The aim is to find which of 9 crystals that contain tantalum has a density of states near the Fermi level of 0.36 states/eV per atom, within 0.02 states/eV per atom. The density of states near the Fermi level is calculated with rev-vdW-DF2 in VASP, one candidate at a time. Structural relaxation preceded these calculations and was done with PBE.

Known values of the mean atomic mass for the candidates:

<table>
<tr><th>candidate</th><th>structure</th><th>mean atomic mass (u)</th></tr>
<tr><td>ScTaN2</td><td>P6_3/mmc</td><td>63.48</td></tr>
<tr><td>Ta2Nb3C5</td><td>R-3m</td><td>70.07</td></tr>
<tr><td>TaGa3</td><td>I4/mmm</td><td>97.53</td></tr>
<tr><td>TaMoN2</td><td>R-3m</td><td>76.23</td></tr>
<tr><td>Zr3Ta3Sn4</td><td>Amm2</td><td>129.14</td></tr>
<tr><td>Zr3Ta3In4</td><td>Amm2</td><td>127.58</td></tr>
<tr><td>TaNbAsP</td><td>Imm2</td><td>94.94</td></tr>
<tr><td>Ta2NbVN4</td><td>P3m1</td><td>70.22</td></tr>
<tr><td>TaVRe2</td><td>P2/m</td><td>151.08</td></tr>
</table>

The choice is guided by earlier results for crystals that contain tantalum: where the mean atomic mass is higher, the density of states near the Fermi level is mostly higher as well.

We start with Zr3Ta3Sn4, which gives 0.42 states/eV per atom.

To lower the result, Zr3Ta3In4 is chosen for its lower mean atomic mass of 127.58 u. It gives 0.81 states/eV per atom.

Zr3Ta3In4 takes the result further from the target, contrary to expectation from its mean atomic mass. Other factors matter, and the search continues. To lower the result, Ta2NbVN4 is chosen for its lower mean atomic mass of 70.22 u. It gives 0.36 states/eV per atom.

The target of 0.36 states/eV per atom is met by Ta2NbVN4, at 0.36 states/eV per atom, after three runs.